## The mean nearest-neighbour distance of crystals that contain rhenium and the selection of a candidate

In this section, 9 crystals that contain rhenium were searched for one with a mean nearest-neighbour distance of 2.605 Å to within 0.010 Å. The runs were made one after another with rVV10 in VASP. Already known for all candidates was the mean atomic mass, as shown in the following table.

| candidate | structure | mean atomic mass (u) |
|---|---|---|
| ReMoSe3S | P3m1 | 91.9 |
| Re3WTe4S4 | P3m1 | 115.1 |
| ReMoO6 | Amm2 | 47.3 |
| ReW2 | Fmmm | 184.6 |
| NbReMo2S8 | P-6m2 | 60.6 |
| Re2SeS3 | P3m1 | 91.3 |
| ReMoTe4 | Pm | 132.1 |
| ReMoTe4 | P-6m2 | 132.1 |
| Re4Te5S3 | P3m1 | 123.3 |

The selection was guided by earlier results for crystals that contain rhenium, in which the mean nearest-neighbour distance was mostly larger where the mean atomic mass was higher.

Starting with Re2SeS3, the calculation gave 2.448 Å.

The result fell short of the target, and a candidate with a higher mean atomic mass was chosen, Re3WTe4S4 at 115.1 u. This gave 2.605 Å.

With this, the crystal in question had been found, and the search concluded.